Target: a change in volume per atom of -1.03 % for Co3RuSi8 (R-3m), to within 0.10 %. Variable: pressure. Calculations: r2SCAN, VASP 6.6.1. Calculations are available only at 2, 4, 6 and 8 GPa.

An initial calculation at 4 GPa gives -1.94 %. Below target, direction unknown. A second run at 6 GPa gives -2.84 %. The straight line through the previous two results meets the target at roughly 2.0 GPa, so the next run is at 2 GPa, the closest setting available. It gives -1.00 %. This satisfies the tolerance for the target value -1.03 %, and the search ends after three runs.